We screen 11 crystals that contain indium for a minimum direct gap of 2.08 eV, within 0.08 eV, calculating one candidate after another with HSEsol in VASP. All structures had been relaxed with PBEsol before these calculations. The candidates, with their known mean atomic mass:

```
candidate         mean atomic mass (u)
In2O3 (P-3m1)                     55.5
AlGaInSb3 (P3m1)                  96.1
Ga3In2As5 (C2)                    81.3
CrIn6O12 (R-3)                    49.1
ScIn3O6 (P-3m1)                   48.5
Sc2GaInSe6 (R3)                   74.8
ScAl2In3N6 (Cm)                   44.0
ScInN2 (P4/mmm)                   46.9
AlGaInAs3 (Imm2)                  72.7
ScInCu2O4 (C2/m)                  43.9
YGa2InO6 (P-3m1)                  43.9
```

Earlier results for crystals that contain indium show that those with a higher mean atomic mass mostly have a smaller minimum direct gap, which guides the choice. The search begins with CrIn6O12, at 1.83 eV. To raise the result, ScAl2In3N6 is chosen for its lower mean atomic mass of 44.0 u. It gives 2.43 eV. A linear estimate from the last two results gives a mean atomic mass of about 47.0 u. The closest remaining candidate, ScInN2 at 46.9 u, yields 2.03 eV. The result is within tolerance, and the search ends with this crystal after three runs.